Target: a mean nearest-neighbour distance of 2.4531 Å for MnCoNi2 (Pmmm), within 0.0050 Å, set by strain along [001] under uniaxial stress. Runs use PBE in VASP. Calculations are available only at -4.5, -3, -1.5 and 0 %.

First run: 0 %, with 2.4793 Å. So far the value is too high, and stretching a crystal usually moves its atoms apart. This points to −3 %, which gives 2.4190 Å. A linear estimate from the last two runs puts the target near −1.3 %. The closest setting available is −1.5 %, which gives 2.4535 Å. This meets the target within the tolerance, and no further runs are needed.